### Memo: strain along [1-100] under uniaxial stress needed to reach a target transverse strain for ZnCdO2 (P3m1)

Question: at which strain along [1-100] under uniaxial stress does the transverse strain of ZnCdO2 (P3m1) reach 0.16 %, within 0.04 %? Calculations with PBEsol in VASP 6.6.1 are used to answer it. Only the following settings can be checked: -1, -0.5, +0.5 and +1 %.

A first calculation at -1 % returns 0.37 %.
The value so far is too high. Since a crystal that is stretched in one direction usually shrinks across it, the next run moves to +0.5 %, which gives -0.18 %.
A straight line through the last two runs reaches the target at about -0.43 %. The nearest available setting is -0.5 %, which gives 0.18 %.
That is within tolerance of the target, so the search stops here.